The question is which of 14 crystals that contain selenium has an effective hole mass of 0.105 mₑ, within 0.010 mₑ. I calculate the effective hole mass with HSE06 in the unnamed plane-wave code, one candidate at a time. The table below lists the band gap of each candidate from earlier calculations.

| candidate | structure | band gap (eV) |
|---|---|---|
| MgCd3Se4 | P-43m | 2.0 |
| Cu2HgSiSe2S2 | Fmm2 | 1.4 |
| Al4GeSb2Se | I-42m | 1.4 |
| Mg2SiGeSe6 | R3 | 1.1 |
| ZnHg3Se4 | Cm | 0.3 |
| MgSe | zinc blende | 3.6 |
| Mg3CdSe4 | P-43m | 3.0 |
| LiInSeS | I2_12_12_1 | 2.9 |
| ZnCu2GeSe4 | I-4 | 1.2 |
| ScZnAsSe | R3m | 2.3 |
| LiGa2AgSe4 | I-4 | 2.3 |
| Ga3CuAs2Se2 | P-4m2 | 0.9 |
| Zn5Te2Se3 | R3m | 1.5 |
| GaCu2BSe4 | I-4 | 2.1 |

Among crystals that contain selenium, a larger band gap mostly goes with a larger effective hole mass, according to earlier results. That guides which candidate I try. The first candidate is ScZnAsSe, with an effective hole mass of 1.497 mₑ. The value is too high. Next is ZnHg3Se4, with a smaller band gap of 0.3 eV, and it gives 0.104 mₑ. This lies within the tolerance, so the search ends with this crystal after two runs.